### A crystal of the required maximum zone-centre phonon frequency without LO shift among crystals that contain oxygen

Using SevenNet-l3i5 in SevenNet, we calculated the maximum zone-centre phonon frequency without LO shift of one candidate at a time, looking among 12 crystals that contain oxygen for a value of 508 cm⁻¹ within 20 cm⁻¹.

The table below lists the mean nearest-neighbour distance of each candidate, taken from earlier calculations.

```
candidate     structure  mean nearest-neighbour distance (Å)
W3MoO12            Pmm2                                 1.87
MgCd2TeO6         Fm-3m                                 2.11
BSbO4          I4_1/amd                                 1.59
LuScSi2O7            C2                                 1.74
La2TaNbO8            C2                                 2.00
NbGaO4             P2/c                                 1.95
CaCuTeO            Pmmm                                 2.36
HfPbO2F2            R3m                                 2.17
HfGa2Cu2SnO8       Imm2                                 2.03
Cu2H3BrO3          R-3m                                 1.36
NaLaRu2O6        P4/mmm                                 2.12
ScAl2GaO6          Imm2                                 1.90
```

Among crystals that contain oxygen, earlier results showed that the maximum zone-centre phonon frequency without LO shift was mostly lower where the mean nearest-neighbour distance was larger. The search followed this trend.

1. We began with Cu2H3BrO3 and obtained 3301 cm⁻¹.
2. Being too high, the result led to the choice of CaCuTeO, a crystal with a larger mean nearest-neighbour distance of 2.36 Å, which yielded 520 cm⁻¹.

The result was within the tolerance of the target, which identified this crystal as the one sought.